### BaTe (rock salt): share of Ba replaced by Sr needed for a chosen density

Target: a density of 4.953 g/cm³ for BaTe (rock salt), within 0.010 g/cm³, to be reached by adjusting the share of Ba replaced by Sr. Runs use PBEsol in Quantum ESPRESSO 7.5. The settings open to us are limited to 0, 25, 50, 75 and 100 %.

Run one is at 25 % and gives 5.161 g/cm³. The value is above the target. A single run says nothing about direction, so 75 % is tried as well and gives 5.015 g/cm³.

Following a straight line through the last two runs, about 96 % should hit the target. At 100 %, the nearest setting available, the result is 4.959 g/cm³. The search ends with this run, as the result lies within the tolerance.

Runs described so far, listed in the order made:

```
share replaced (%)  density (g/cm³)
25                            5.161
75                            5.015
100                           4.959
```